### Which of the crystals that contain gallium has the wanted bulk modulus

The search covers 12 crystals that contain gallium, looking for a bulk modulus of 69.96 GPa give or take 3.00 GPa. Each candidate is calculated in turn, with PET-OMAD-S in UPET 0.3.1. Earlier calculations give the formation energy of each candidate, as listed below.

```
candidate   structure  formation energy (eV/atom)
AlGa2InSb4       Pmm2                     -0.1013
AlGa3P4          P3m1                     -0.4373
Ti4AlGaC2       P-3m1                     -0.7967
Sc3GaIn3N7        R3m                     -0.8272
AlGa3SbP3         R3m                     -0.3105
GaSb         wurtzite                     -0.1215
Ga3SbAs2        I-4m2                     -0.2294
GaInS3             Cm                     -0.5730
ScTaGa2Si2         C2                     -0.3582
Ca2GaGe          Amm2                     -0.6298
TiAlGa         I4_1md                     -0.4770
Ga5InSbAs5       P3m1                     -0.2401
```

For crystals that contain gallium, earlier results link a higher formation energy with a lower bulk modulus in most cases. That trend steers the choice of candidate. For Sc3GaIn3N7, the first candidate, the bulk modulus is 189.75 GPa. That is too high, so next comes a crystal with a higher formation energy: GaSb, at -0.1215 eV/atom. It gives 47.69 GPa. Joining the last two points with a straight line gives a formation energy near -0.2321 eV/atom. Ga3SbAs2, with -0.2294 eV/atom, is nearest among the rest and gives 57.16 GPa. On a linear estimate the target needs a formation energy of about -0.3752 eV/atom. Among the remaining candidates, ScTaGa2Si2 is closest at -0.3582 eV/atom. Its result is 121.31 GPa. Linear estimate from the last two results: a formation energy of about -0.2551 eV/atom. The closest remaining candidate is Ga5InSbAs5, at -0.2401 eV/atom. It gives 57.60 GPa. A straight line through the two latest results meets the target at a formation energy of about -0.2630 eV/atom. AlGa3SbP3 (-0.3105 eV/atom) is the nearest still untried, and it gives 70.23 GPa. This crystal is the one sought. The search is complete after six runs.